## Finding the biaxial strain in the (100) plane at which Al4SbAs3 (Pmm2) reaches a target density

Calculations with PBEsol in GPAW are used to find the biaxial strain in the (100) plane that brings the density of Al4SbAs3 (Pmm2) to 3.95 g/cm³, within 0.01 g/cm³. Calculations can be done at -2.4, -1.6, -0.8 and 0 % and at no other setting.

The first value, obtained at 0 %, is 3.87 g/cm³. It is known that stretching a crystal usually lowers its density. With the current value too low, the search continues at −0.8 %, which yields 3.91 g/cm³. The last two runs, joined by a straight line, point to about −1.60 %. At −1.6 %, the nearest setting available, the result is 3.95 g/cm³. This is within the tolerance, and the search ends.